### Worked example: a target band gap among crystals that contain caesium

Exercise: which of 12 crystals that contain caesium has a band gap of 3.0 eV, within 0.2 eV? The band gap is calculated with HSE06 in VASP 6.6.1, one candidate at a time. A separate method, PBEsol, was used to relax the structures first.

The table below lists the mean atomic mass of each candidate, known in advance.

<table>
<tr><th>candidate</th><th>mean atomic mass (u)</th></tr>
<tr><td>CsK3Se5S (P1)</td><td>68</td></tr>
<tr><td>Cs2HfI6 (Fm-3m)</td><td>134</td></tr>
<tr><td>Cs2AgSbCl6 (P4/mmm)</td><td>71</td></tr>
<tr><td>CsAsF6 (R-3)</td><td>40</td></tr>
<tr><td>CsS3F (R3m)</td><td>50</td></tr>
<tr><td>CsVSb (P4/nmm)</td><td>102</td></tr>
<tr><td>Cs2MnH5F (I4mm)</td><td>38</td></tr>
<tr><td>Cs2SnPbBr5Cl (Amm2)</td><td>103</td></tr>
<tr><td>Cs2Al2Sb2O7 (P-3m1)</td><td>52</td></tr>
<tr><td>CsRb3CuIrC4 (P3m1)</td><td>69</td></tr>
<tr><td>Cs2SnPbBr6 (P4/mmm)</td><td>107</td></tr>
<tr><td>Cs2PdC2 (P-3m1)</td><td>79</td></tr>
</table>

Earlier results for crystals that contain caesium show mean atomic mass and band gap mostly moving in opposite directions: a higher mean atomic mass, a smaller band gap. The next candidate is chosen accordingly.

The first candidate is Cs2AgSbCl6, with a band gap of 0.0 eV. Too low, so the next pick has a lower mean atomic mass: Cs2MnH5F, 38 u, giving 4.0 eV. The last two results, on a straight line, meet the target at a mean atomic mass of about 46 u. Nearest among those left: CsS3F, 50 u, giving 3.0 eV. Its value matches 3.0 eV within the tolerance, so this is the crystal looked for.